**How to screen crystals of two elements for a target bulk modulus**

Using rVV10 in the unnamed code, we will calculate the bulk modulus of 12 crystals of two elements one by one until we find one at 59.58 GPa, allowing a deviation of 4.00 GPa.

Here is the volume per atom of every candidate, taken from earlier calculations:

| candidate | structure | volume per atom (Å³) |
|---|---|---|
| BAs | zinc blende | 14.1 |
| WS2 | P6_3/mmc | 18.6 |
| Ga2Se5 | C2/m | 25.8 |
| MoTe2 | P6_3/mmc | 26.6 |
| NiO | rock salt | 9.6 |
| WO2 | R3m | 11.7 |
| NbSe2 | P6_3/mmc | 23.0 |
| Ge2Te | P2_1/m | 29.2 |
| VTe2 | P6_3/mmc | 26.6 |
| PbSe | I4/mmm | 30.4 |
| HgS | P3_221 | 25.1 |
| GeTe | Pnma | 29.1 |

Earlier results for crystals of two elements show that those with a larger volume per atom mostly have a lower bulk modulus. We can use this to guide the choice.

Starting with Ga2Se5, the calculation yields 24.25 GPa. Because the result is too low, we choose NbSe2, whose volume per atom of 23.0 Å³ is smaller. Its result is 45.69 GPa. That falls short, so the next candidate is WS2, with a smaller volume per atom of 18.6 Å³. Its result is 60.06 GPa. This crystal matches the target, which ends the search after three runs.